The task is to identify which of 11 single layers reaches an ionisation energy of 7.95 eV within 0.06 eV. Calculations with LDA in GPAW 26.7.0 treat one candidate at a time. The table below lists the band gap of every candidate, taken from earlier calculations.

```
candidate     band gap (eV)
BiSBr                 1.523
MgI2                  3.538
PbS                   1.468
NbReW2S8              1.756
ZnI2                  1.872
CrSBr                 0.349
AlCl3                 5.449
SnBi2Te4              0.668
HfNb2MoSe4S4          0.190
Y2TeSe2               0.905
Zr2PtSnS8             0.838
```

Earlier results for single layers show that those with a larger band gap mostly have a higher ionisation energy. This guides the choice of candidates.

For Zr2PtSnS8, the first candidate, the calculation gives 6.44 eV. This result is too low, so the next candidate has a larger band gap: MgI2, with 3.538 eV. It gives 6.48 eV. Too low a value calls for a larger band gap, so AlCl3 (5.449 eV) follows. It gives 7.97 eV. This crystal matches the target 7.95 eV, so the search stops here after three runs.